Screening sheets that contain tellurium for a required electron affinity

The task is to find which of 12 sheets that contain tellurium has an electron affinity of 4.136 eV, within 0.030 eV. The electron affinity is computed with HSE06@PBE in GPAW, one candidate at a time. Before these calculations, all structures had been relaxed with PBE+D3(BJ). For each candidate we already have the band gap from previous calculations, as listed here:

```
candidate	form	band gap (eV)
GaTeCl	3 layers	2.90
Bi3SbTe6	single layer	1.37
Bi2Te3	parallel, Te over Bi	1.01
Ga2Te2ICl	2 layers	2.44
Ga4TeSe2S	2 layers	2.05
In2Te5	2 layers	1.41
InBi2SbTe3Se3	2 layers	0.74
In2Sb2Te3Se3	single layer	0.93
Bi2TeSe2	parallel, Se over Se	1.44
Bi4Sb2Te9	single layer	1.27
CaAsTe3	3 layers	1.17
Bi2SbAsTe5Se	single layer	0.92
```

Among sheets that contain tellurium, a larger band gap has mostly gone with a smaller electron affinity in earlier results, and this guides which candidate to try next.

The first candidate is Ga4TeSe2S, and its electron affinity comes out at 3.581 eV. Too low. We move to a crystal with a smaller band gap, namely Bi2Te3 (1.01 eV), which gives 4.129 eV. This crystal meets the target of 4.136 eV within the tolerance, so it is the one we were looking for, found after two runs.